# A crystal with the wanted effective hole mass among crystals that contain oxygen

We look for a crystal among 9 crystals that contain oxygen with an effective hole mass of 2.0 mₑ, to within 0.1 mₑ. Each run covers one candidate, with revPBE+D3(BJ) in CP2K 2026.2. All calculations use structures relaxed with PBE.

The table lists the band gap of each candidate as obtained in earlier calculations.

| candidate | band gap (eV) |
|---|---|
| GaInSn2O6 (R3) | 0.87 |
| CaGe2O5 (P-1) | 2.38 |
| CaZn3O4 (Pm) | 1.41 |
| SiO2 (C2) | 6.89 |
| SrSnO3 (Pnma) | 1.73 |
| SrMgTeO (Cmcm) | 1.76 |
| SrCdTeO (Cmcm) | 0.36 |
| SrZnTeO (Cmcm) | 1.43 |
| LiGaSn2O6 (R3) | 1.89 |

Among crystals that contain oxygen, a larger band gap has mostly gone with a larger effective hole mass in earlier results, and the choice follows this.

We start with SrMgTeO. Its effective hole mass comes out as 0.5 mₑ. Too low. We move to a larger band gap and take CaGe2O5 (2.38 eV), which gives 2.7 mₑ. The last two results, joined by a straight line, point to a band gap near 2.18 eV. Among those left, LiGaSn2O6 at 1.89 eV is closest, and it gives 2.1 mₑ. That matches the target of 2.0 mₑ, so this crystal is the one sought. The search ends after three runs.